Which of 15 crystals that contain sulfur has a density of 6.355 g/cm³, within 0.100 g/cm³? The density is calculated for one candidate at a time, with PBEsol in VASP.

The mean atomic mass of each candidate is already known:

\begin{tabular}{lr}
\hline
candidate & mean atomic mass (u) \\
\hline
KAuS (Cmcm) & 89.4 \\
AuSbSeS (R3m) & 107.4 \\
K3NaS2O8 (P-3m1) & 23.7 \\
VGaS4 (Cmcm) & 41.5 \\
BaSn2PbS4 (C2/m) & 88.8 \\
Al2CS (P-4m2) & 24.5 \\
ZrTiS4 (R-3m) & 44.6 \\
IrTeS (Cm) & 117.3 \\
MgCd4SeS4 (R3m) & 68.1 \\
In4TeSeS2 (Fmm2) & 91.2 \\
Cr2S3O3 (Cmmm) & 31.0 \\
HfPt2SnS8 (C2/m) & 78.7 \\
GaTlCu2S4 (I-4) & 66.2 \\
Al2GaInS6 (Pm) & 43.1 \\
Mn2SeS (R-3m) & 55.2 \\
\hline
\end{tabular}

We choose by mean atomic mass. For crystals that contain sulfur, a higher mean atomic mass has mostly gone with a higher density.

The calculation for VGaS4 comes first. It gives a density of 3.410 g/cm³. This is too low, so we need a higher mean atomic mass. KAuS has 89.4 u. Its result is 5.513 g/cm³. A straight line through the last two results puts the target at a mean atomic mass of about 108.6 u. Of those left, AuSbSeS comes nearest, with 107.4 u. It gives 6.357 g/cm³. This crystal fits. The search stops here.